**Finding the biaxial strain in the (100) plane at which Sb2Se3 (Pnma) reaches a target volume per atom**

For Sb2Se3 (Pnma), we look for the biaxial strain in the (100) plane that gives a volume per atom of 26.198 Å³ within 0.040 Å³. Each run is a calculation with PET-OMat-S+D3(BJ) in UPET. Each run must use one of the following settings: -1.5, -0.75, 0, +0.75 and +1.5 %.

Starting at -1.5 %, the value comes out as 25.997 Å³. Because the current value is too low and stretching a crystal usually gives it more volume, the setting is moved accordingly. The run at -0.75 % gives 26.191 Å³. Since this is within the tolerance, the search is complete.